The search covers 13 lead-doped crystals, with the goal of a substitution energy of −0.5 eV to within 0.1 eV. Candidates are calculated one by one with PET-OMat-S+D3(BJ) as implemented in UPET. The table below lists the change in volume per atom of each candidate, taken from earlier calculations.

| candidate | crystal structure | defect | change in volume (%) |
|---|---|---|---|
| SbAs3Te6 | P2_1/m | Pb-doped, cell of 40 atoms | 0.467 |
| Ga3InSe4 | P3m1 | Pb-doped, cell of 32 atoms | 1.964 |
| InCuO2 | P6_3/mmc | Pb-doped, cell of 32 atoms | 2.516 |
| BiSe | P-3m1 | Pb-doped, cell of 36 atoms | −0.311 |
| Sb2Te3 | R-3m | Pb-doped, −1% biaxial strain in the (0001) plane, cell of 35 atoms | 0.203 |
| Al2InAs3 | P3m1 | Pb-doped, −1% biaxial strain in the (0001) plane, cell of 24 atoms | 1.722 |
| GaAlAs2 | P3m1 | Pb-doped, cell of 48 atoms | 1.596 |
| La2AgIrSb2 | R3m | Pb-doped, cell of 24 atoms | 3.354 |
| GaInCu2S4 | I-4 | Pb-doped, cell of 32 atoms | 4.782 |
| GaInAsP | P3m1 | Pb-doped, cell of 36 atoms | 0.920 |
| GaIn3Se3S | P3m1 | Pb-doped, cell of 32 atoms | 2.036 |
| BiSbS2I2 | Pmc2_1 | Pb-doped, cell of 24 atoms | 0.122 |
| Ga2In2Se3S | P3m1 | Pb-doped, +1% biaxial strain in the (0001) plane, cell of 32 atoms | 0.977 |

In earlier results for lead-doped crystals, those with a larger change in volume per atom mostly had a higher substitution energy. The search relies on this trend when choosing candidates.

The first candidate is Pb-doped Ga3InSe4, whose substitution energy comes out as 1.3 eV. This is too high, so the next candidate should have a smaller change in volume per atom: Pb-doped BiSe, with −0.311 %. It gives −0.5 eV. This is close enough to the target of −0.5 eV, and the search among the crystals ends here.